## Finding the biaxial strain in the (110) plane that gives ZnO2 (Pa-3) the wanted volume per atom

This memo records a search for the biaxial strain in the (110) plane at which ZnO2 (Pa-3) reaches a volume per atom of 9.57 Å³, give or take 0.01 Å³. All runs use PBEsol in the unnamed plane-wave code. For this check, calculations are possible at -0.5, 0, +0.5 and +1 % only, and I cannot add intermediate settings.

Starting point: 0 %, with a result of 9.62 Å³. It is known that stretching a crystal usually gives it more volume. The value I have is too high, so I stepped to -0.5 % on the appropriate side and obtained 9.57 Å³. This is close enough to the target of 9.57 Å³, and the search ends after two runs.